Finding a target elastic constant C11 among crystals of space group P3m1 that contain sulfur

This part of the data set asks which of 11 crystals of space group P3m1 that contain sulfur has an elastic constant C11 of 76.9 GPa, within 2.0 GPa. The elastic constant C11 is calculated for one candidate at a time with MACE-MPA-0 in MACE. For each candidate, the mean nearest-neighbour distance is already known from previous calculations. These values are listed below.

```
candidate      mean nearest-neighbour distance (Å)
LiGaSeS                                      2.571
Zn7HgS8                                      2.372
Cd4Hg2Te5S                                   2.800
Mg3Hg5SeS7                                   2.542
Cu4SeS3                                      2.280
Hg2SeS                                       2.633
Zn4Hg4TeSe3S4                                2.461
Mg2Cd2SeS3                                   2.531
BeCd3Se2S2                                   2.454
Mg4TeS3                                      2.518
Cd2Hg2SeS3                                   2.604
```

Within crystals of space group P3m1 that contain sulfur, previous results show an opposite trend between the two properties: as the mean nearest-neighbour distance increases, the elastic constant C11 mostly decreases. The next candidate is chosen with this in mind.

For the first candidate, LiGaSeS, the calculation gives 115.2 GPa. The last result is too high, so a crystal with a larger mean nearest-neighbour distance is next: Cd4Hg2Te5S, whose mean nearest-neighbour distance is 2.800 Å. It gives 55.2 GPa. That is below the target. The next candidate therefore has a smaller mean nearest-neighbour distance: Hg2SeS, at 2.633 Å, which gives 59.3 GPa. To bring the result up, the search picks a crystal with a smaller mean nearest-neighbour distance: Cd2Hg2SeS3 (2.604 Å). It gives 63.6 GPa. The search ends here without a match. Judging by the results so far and by the rule that guided the search, the wanted crystal should have a mean nearest-neighbour distance between 2.571 Å and 2.604 Å, but none of the untried candidates lies in that range. The closest result was that of Cd2Hg2SeS3, at 63.6 GPa.